We have 16 crystals that contain gallium and want the one whose band gap is 1.03 eV, within 0.10 eV. Each candidate gets its own LDA calculation in GPAW, one after another. All crystal structures had been relaxed with PBE before these calculations were run. The table below gives the mean atomic mass, which we already have for each candidate.

```
candidate          mean atomic mass (u)
AlGaInN3 (P3m1)                    42.3
GaInP2 (R3m)                       61.6
LuGaO3 (C2/m)                      58.5
Ga4AsP3 (P-43m)                    55.8
SrGa2In2 (Imm2)                    91.3
ScAlGa2N4 (Pm)                     33.4
YAl2GaO6 (R3)                      30.9
GaIn2Sb2As (P3m1)                 103.0
GaInSbP (Pm)                       84.3
GaMo6As (Pm-3)                     90.0
Al2GaInO6 (R32)                    33.5
YSc2Ga3N6 (Cm)                     39.3
Y2AlGaN4 (Pmm2)                    41.3
Al2GaIn3N6 (Cm)                    46.0
AlGaAsN (P3m1)                     46.4
Al2GaN3 (R3)                       27.6
```

For crystals that contain gallium, earlier results show that the mean atomic mass and the band gap mostly move in opposite directions, with a higher mean atomic mass going along with a smaller band gap, and that guides the search.

Beginning with Al2GaN3, we get a band gap of 3.27 eV. The result is too high, so a crystal with a higher mean atomic mass comes next: GaInP2, with a mean atomic mass of 61.6 u. It gives 0.37 eV. The linear estimate from the last two results is a mean atomic mass of about 53.9 u. Of those left, Ga4AsP3 is nearest, with 55.8 u, and it comes out at 1.02 eV. With that result, close to 1.03 eV, this crystal is the one the search was looking for.